Finding the biaxial strain in the (100) plane that gives TaInSe2S2 (Pm) a chosen volume per atom

The aim is to find the biaxial strain in the (100) plane at which TaInSe2S2 (Pm) has a volume per atom of 22.558 Å³, within 0.030 Å³. The runs were made with LDA in SIESTA. Runs are possible at -0.5, 0, +0.5 and +1 %, and not at any setting in between.

The search starts at 0 %, with a result of 22.358 Å³. It is known that stretching a crystal usually gives it more volume. As the value obtained so far is too low, the search moves to +1 %, and the result there is 22.755 Å³. The last two results, joined by a straight line, reach the target at about +0.50 %. A run at +0.5 %, the nearest setting, gives 22.566 Å³. Since this falls within the tolerance, the search is complete after three runs.